Among 11 crystals of four elements, one with a density of 8.642 g/cm³ within 0.200 g/cm³ is sought. Candidates are calculated one after the other with GFN1-xTB using tblite 0.8.0.

The following table lists the known mean atomic mass of each candidate.

| candidate | mean atomic mass (u) |
|---|---|
| Al2GaInP4 (R3m) | 45.30 |
| Al3Ga4InAs8 (R3m) | 67.13 |
| Al2GaAs2P (Imm2) | 50.75 |
| Al2InAsP4 (P3m1) | 45.95 |
| AlGa4SbAs4 (Cm) | 72.73 |
| WMoSe2S2 (Cm) | 83.64 |
| B6SbP2N3 (P31m) | 24.22 |
| TiV2MoN4 (P-3m1) | 37.72 |
| TaWMo2Se8 (Pmm2) | 99.04 |
| AlInAsP (P-4m2) | 61.92 |
| AlGa4InAs6 (Cm) | 72.52 |

For crystals of four elements, previous results suggest that the mean atomic mass and the density tend to rise together: those with a higher mean atomic mass mostly have a higher density. This serves as a guide in the present search.

For AlGa4SbAs4, the first crystal considered, the density comes out as 4.941 g/cm³.

To raise the result, a candidate with a higher mean atomic mass is selected, namely TaWMo2Se8 (99.04 u). It yields 8.622 g/cm³.

The result matches the target of 8.642 g/cm³ within the tolerance, so this crystal is identified as the one sought.